# Matching a wanted mean nearest-neighbour distance within crystals that contain copper

There are 10 crystals that contain copper to choose from. We want a mean nearest-neighbour distance of 2.411 Å, with a tolerance of 0.030 Å. GPAW computes one candidate at a time with r2SCAN. The mean atomic mass is known for all candidates. The table gives it.

```
candidate            mean atomic mass (u)
Na2CuF4 (P2_1/c)                    26.50
Cu3PS4 (Pm)                         43.73
InCu7O4 (P2/m)                      51.97
Al4Cu4Te3SeS4 (P1)                  59.51
CuO (rock salt)                     39.77
In12CuAg2Au (Pmm2)                 115.88
Cu3SbSe4 (I-42m)                    78.54
LuInCuAu (F-43m)                   137.58
K2CuSbBr6 (Fm-3m)                   74.29
Cd2CuAg3Ge2Te8 (C2)                111.13
```

Earlier results for crystals that contain copper show a pattern. Those with a higher mean atomic mass mostly have a larger mean nearest-neighbour distance. This guides the choice.

The first candidate is Cd2CuAg3Ge2Te8. Its mean nearest-neighbour distance comes out as 2.656 Å. Too high. The next candidate needs a lower mean atomic mass. We take Cu3SbSe4, at 78.54 u. The result is 2.430 Å. This crystal fits. The search is complete after two runs.